Finding the strain along [0001] under uniaxial stress that gives W2MoO9 (P-3m1) a target uniaxial stress

To find the strain along [0001] under uniaxial stress that brings the uniaxial stress of W2MoO9 (P-3m1) to 2.843 GPa (within 0.300 GPa), I ran a series of PBEsol calculations with VASP. Only the following settings are available for the runs: -1.6, -0.8, +0.8 and +1.6 %.

I started at -0.8 %, which gives -1.464 GPa.

The value so far is too low. Since more stretching needs more tensile stress, the next setting to try is +1.6 %, and that gives 3.010 GPa. That meets the target within the tolerance, and the search ends here.